We search for the pressure that brings the volume per atom of TiSnPb2O6 (P4/mmm) to 12.293 Å³, with a tolerance of 0.040 Å³. Each run uses PBEsol in VASP. The calculations can be set up for the following settings and no others: 0, 4, 8 and 12 GPa.

The first run, at 0 GPa, gives 12.795 Å³. So far the result is too high. We know that pressure lowers the volume per atom. This points to 4 GPa as the next setting, which gives 12.521 Å³. The linear estimate from the last two runs is about 7.3 GPa. We use the closest setting, 8 GPa, and get 12.277 Å³. The result lies within the tolerance, and the target of 12.293 Å³ is met after three runs.